Calculations with HSE06+BSE in VASP are made for one candidate after another, to find which of 8 crystals of space group Immm that contain oxygen has a refractive index at 589 nm with excitons of 2.02 within 0.01. The crystal structures had been relaxed beforehand with a different method, r2SCAN. The table below gives the known mean atomic mass of every candidate.

| candidate | mean atomic mass (u) |
|---|---|
| Si3SnO8 | 28 |
| Hf3SnO8 | 65 |
| Ge3SnO8 | 39 |
| Hf3SiO8 | 58 |
| Mg3Cd2O5 | 38 |
| Mg3Zn2O5 | 28 |
| Hf3GeO8 | 61 |
| Hf3TiO8 | 59 |

Previous calculations on crystals of space group Immm that contain oxygen show a tendency for the refractive index at 589 nm with excitons to be higher when the mean atomic mass is higher, and this informs the selection.

First, Mg3Zn2O5 is calculated, giving 1.90. As the value is below the target, Ge3SnO8 is tried next, having a higher mean atomic mass (39 u). It yields 2.02. This lies within the tolerance of the target, and the crystal is the one looked for. The search ends after two runs.